### Matching a target minimum optical phonon frequency across crystals of three elements

We search 9 crystals of three elements for one with a minimum optical phonon frequency of 32.2 cm⁻¹, within 3.0 cm⁻¹, and calculate each candidate in turn with PBE+D3(BJ) in SIESTA 5.4.2.

The following table gives the bulk modulus of the candidates, taken from earlier calculations.

| candidate | structure | bulk modulus (GPa) |
|---|---|---|
| In5As4P | R3m | 58 |
| Zn3CdO4 | P-43m | 155 |
| Na6BiAs | P-6m2 | 22 |
| CsHgSb | P6_3/mmc | 25 |
| MgSnN2 | R3m | 114 |
| ZnSn3O4 | Pmm2 | 24 |
| MgGeN2 | R3m | 125 |
| Cs3BrCl2 | P-6m2 | 14 |
| Ga2TeSe | P-6m2 | 34 |

The choice of candidates follows earlier results for crystals of three elements, in which those with a higher bulk modulus mostly show a higher minimum optical phonon frequency. We start with MgGeN2, which gives 137.0 cm⁻¹. The result is too high. Next comes Cs3BrCl2, whose bulk modulus is lower at 14 GPa, and it yields 34.9 cm⁻¹. This crystal matches the target of 32.2 cm⁻¹, and the search ends.